Finding the pressure that gives LaB2ClO4 (P-1) a chosen volume per atom

At which pressure does the volume per atom of LaB2ClO4 (P-1) come to 13.147 Å³, within 0.100 Å³? We determine this with MACE-MPA-0 in MACE. The available settings are 0, 4, 8 and 12 GPa, and no others.

A first calculation at 12 GPa gives 12.076 Å³. So far the result is too low, and pressure lowers the volume per atom. The search therefore continues with 8 GPa and obtains 12.542 Å³.

From a linear estimate through the last two runs, the target lies at about 2.8 GPa. The closest setting we can use is 4 GPa, which gives 13.161 Å³. The value falls within the tolerance, and the search concludes here.